For ZrHfO4 (P-4m2), we seek the biaxial strain in the (001) plane that yields a band gap of 5.868 eV to within 0.020 eV, by means of G0W0@PBE calculations in ABINIT 10.8.3. Structural relaxation was carried out beforehand at the PBE level. The settings considered here are limited to -1.2, 0, +1.2 and +2.4 %.

A first run is performed at +2.4 % and gives 5.311 eV. Because the first run, performed at the limiting setting, fell short of the target, the search is confined to one side, and 0 % is evaluated next, yielding 5.829 eV. The direction of the last step was correct but its size too small. Continuing to -1.2 % gives 5.938 eV. Neither of the neighbouring settings -1.2 % and 0 % reproduces 5.868 eV within the tolerance, although their results lie on either side of it. The closest value, 5.829 eV, is that of 0 %. A linear estimate between the two places the target at about -0.4 %.